## Locating a wanted band gap among crystals that contain chlorine

Which of the 15 crystals that contain chlorine reaches a band gap of 3.42 eV, within 0.10 eV, follows from calculations with optB88-vdW in CP2K 2026.2, run for one candidate at a time. For each candidate, the formation energy is already known from earlier calculations:

| candidate | formation energy (eV/atom) |
|---|---|
| AsCl5 (P2_1/c) | -0.574 |
| CsSnI2Cl (P4/mmm) | -1.399 |
| CdHgAsCl (P3m1) | -0.339 |
| ZrHfCl8 (P2) | -2.133 |
| HfCl4 (C2/c) | -2.154 |
| TaWAs2Cl2 (P-6m2) | -0.134 |
| Cs2AuSbCl6 (Fm-3m) | -1.423 |
| AlPd3Pb2Cl2 (Imm2) | -0.378 |
| CsSnICl2 (P4/mmm) | -1.520 |
| InAgTcCl6 (R3) | -0.949 |
| KNbCl6 (F-43m) | -1.753 |
| BaGeCl4 (P4/nmm) | -1.958 |
| AuCl (I4/mmm) | -0.054 |
| LiCl (I4/mmm) | -2.026 |
| Cs2SnBr4Cl2 (I4/mmm) | -1.675 |

The search relies on a trend from earlier results for crystals that contain chlorine: where the formation energy is higher, the band gap is mostly smaller. AuCl comes first and gives 0.00 eV. That is too low, so the next candidate has a lower formation energy: CsSnICl2, with a formation energy of -1.520 eV/atom. It gives 0.65 eV. The value is too low, so HfCl4, with a lower formation energy of -2.154 eV/atom, comes next and gives 3.72 eV. A straight line through the last two results puts the target at a formation energy of about -2.092 eV/atom. Among the remaining candidates, ZrHfCl8 comes nearest (-2.133 eV/atom) and gives 3.45 eV. This crystal meets the target of 3.42 eV, so no further candidate follows.